### Control of volume per atom in BaHfO2F2 (R3m) by pressure

We determine the pressure at which the volume per atom of BaHfO2F2 (R3m) reaches 14.587 Å³ to within 0.040 Å³, using PBE calculations in ABINIT. No settings other than 0, 1.5, 3 and 4.5 GPa were included in the calculations.

The first calculation, at 0 GPa, gives 14.890 Å³.

The result to date is too high. It is established that pressure lowers the volume per atom, so the search continues with 3 GPa, for which a value of 14.519 Å³ is obtained.

The target lies between the results at 0 GPa and 3 GPa, so the next run is at 1.5 GPa, which yields 14.698 Å³.

The target of 14.587 Å³ is bracketed by the neighbouring settings 1.5 GPa and 3 GPa, but both results lie outside the tolerance. The best available setting is 3 GPa, which gives 14.519 Å³, and a straight-line interpolation puts the target at approximately 2.4 GPa.

The runs described above are listed below in the order in which they were carried out.

| pressure (GPa) | volume per atom (Å³) |
|---|---|
| 0 | 14.890 |
| 3 | 14.519 |
| 1.5 | 14.698 |